**Screening of crystals that contain zirconium for minimum direct gap**

Calculations with rev-vdW-DF2 in VASP 6.6.1, made for one candidate at a time, are used to identify which of 11 crystals that contain zirconium has a minimum direct gap of 4.08 eV, within 0.10 eV. Each candidate's mean atomic mass, known beforehand, is given in the following table.

```
candidate          structure  mean atomic mass (u)
ZrHfSeS3                P3m1                  74.1
ZrSO                    P3m1                  46.4
Zr3HfO8                P-4m2                  48.3
Zr2HfSe3S3              P3m1                  77.1
ZrSnF6                  P2/c                  40.5
Zr3Se2S4                P3m1                  62.2
ZrSn2Se3S3                Cm                  73.5
ZrGeCl6                P-31m                  47.1
ZrHfO4                 P-4m2                  55.6
BaZrO3      cubic perovskite                  55.3
ZrCl4                   P2/c                  46.6
```

For crystals that contain zirconium, earlier results indicate that the minimum direct gap is mostly smaller where the mean atomic mass is higher. This trend guides the choice.

Calculation begins with Zr3Se2S4, which gives 0.97 eV.

Since the result falls short of the target, the next candidate is ZrSnF6, with a lower mean atomic mass of 40.5 u. Its result is 4.09 eV.

With this value inside the tolerance, the search is complete after two runs.